# Adjusting the biaxial strain in the (0001) plane to give MoSeS (R3m) a chosen minimum direct gap

For MoSeS (R3m), the task is to find the biaxial strain in the (0001) plane at which the minimum direct gap comes to 1.86 eV, give or take 0.02 eV. The runs were done with HSE06+D3(BJ) in VASP 6.6.1. Before these calculations, the structures were relaxed with r2SCAN+D3(BJ), which is a different method from the one used for the values here. Keep in mind that we can only run the calculations at -1.5, -0.75, 0, +0.75 and +1.5 %, so the answer has to be one of those settings.

The first run, at 0 %, gives 2.04 eV.
This is above the target. With only one point it is not clear in which direction to move, so I tried +1.5 % next, which gives 1.85 eV.
This is close enough to the target of 1.86 eV, and the search ends after two runs.
To hit 1.86 eV exactly, interpolation between the runs suggests a setting near +1.421 %.